Target minimum optical phonon frequency: candidates among crystals with the wurtzite structure

The aim is to find, among 11 crystals with the wurtzite structure, one with a minimum optical phonon frequency of 73.5 cm⁻¹ to within 6.0 cm⁻¹. Each candidate is calculated in turn with PBE in the unnamed plane-wave code. Earlier calculations already provide the mean nearest-neighbour distance for every candidate, listed here.

```
candidate  mean nearest-neighbour distance (Å)
SiC                                     1.8931
TaN                                     1.9774
ZnS                                     2.3568
MgO                                     1.9922
GaN                                     1.9673
SnC                                     2.1984
MgS                                     2.4651
MgSe                                    2.5945
LiI                                     2.7884
AlAs                                    2.4778
MgTe                                    2.8175
```

Candidates are chosen using a trend seen in earlier results for crystals with the wurtzite structure. Those with a larger mean nearest-neighbour distance mostly show a lower minimum optical phonon frequency.

The first result, for MgTe, is 39.7 cm⁻¹. The value is short of the target, so we pick MgSe, whose mean nearest-neighbour distance is smaller at 2.5945 Å. The calculation gives 57.5 cm⁻¹. A straight line through the last two results puts the target at a mean nearest-neighbour distance of about 2.3941 Å. Of the remaining candidates, ZnS comes nearest (2.3568 Å), and it gives 70.2 cm⁻¹. With this, the crystal that was looked for is found.